Using tblite with GFN1-xTB, runs for AlGa3SbAs3 (P3m1) at different values of biaxial strain in the (10-10) plane are made until the density comes within 0.010 g/cm³ of 4.815 g/cm³. Runs can be done at -2.4, -1.2, 0, +1.2 and +2.4 % only.

Run 1, at 0 %, comes out at 4.930 g/cm³.

Current result is too high, and stretching a crystal usually lowers its density. That points to +1.2 %, which comes out at 4.862 g/cm³.

From the last two runs, a linear estimate gives roughly +2.0 %. The closest setting that can be run is +2.4 %, and it yields 4.790 g/cm³.

Search ends without a match. The target of 4.815 g/cm³ lies between the results for +1.2 % and +2.4 %, which are neighbouring settings, but neither is within tolerance. Closest is +2.4 % at 4.790 g/cm³. A straight line between the two results reaches the target at about +2.0 %.